**What shear strain between [010] and [100] gives TiAl2 (Cmmm) the wanted mean nearest-neighbour distance**

Aim of these runs: find the shear strain between [010] and [100] at which the mean nearest-neighbour distance of TiAl2 (Cmmm) comes to 2.7019 Å within 0.0030 Å. Method: r2SCAN, program: VASP. The settings available to me are 0, +1.8, +3.6 and +5.4 %, and no others.

At +3.6 % the first run gives 2.6840 Å. The value is below the target, but one point is not enough to know which way to go. At +5.4 % I get 2.6670 Å. Taking the last two points as a straight line puts the target at roughly +1.7 %, so I go to +1.8 %, the nearest setting. It gives 2.7014 Å. This is close enough to 2.7019 Å, and the search ends.